The task is to find the strain along [1-100] under uniaxial stress at which In2PN (P3m1) has a volume per atom of 20.733 Å³, within 0.009 Å³. The calculations are carried out with PBE+D3 in CP2K 2026.2. Calculations can only be run at the following settings: -0.8, 0, +0.8 and +1.6 %.

A first run at +1.6 % yields 20.922 Å³. Our value is too high. It is known that stretching a crystal usually gives it more volume, so the search continues with +0.8 %. This gives 20.860 Å³. From a straight line through the two most recent points, the target lies near -0.84 %. At -0.8 %, the nearest available setting, the result is 20.735 Å³. The target of 20.733 Å³ is met within the tolerance, and the search ends here.